# Finding the thickness of a hydrogen-capped film with (110) faces that gives C (diamond) the wanted band gap

What we want is the thickness of a hydrogen-capped film with (110) faces at which C (diamond) has a band gap of 2.32 eV, give or take 0.03 eV. To find it, we run PBE+D3(BJ) calculations in GPAW. Before any of these calculations, the crystal structures had been relaxed with PBEsol, which is another method. Before guessing, remember that the setting can only be 3.8, 5, 6.3 and 7.5 Å, because those are the runs we are able to do.

We start at 7.5 Å and get 2.15 eV.

Look at where we started: an end of the range, and the value was already too low. Only one direction is left, so we go to 5 Å, which gives 2.34 eV. That is within the tolerance, so we stop.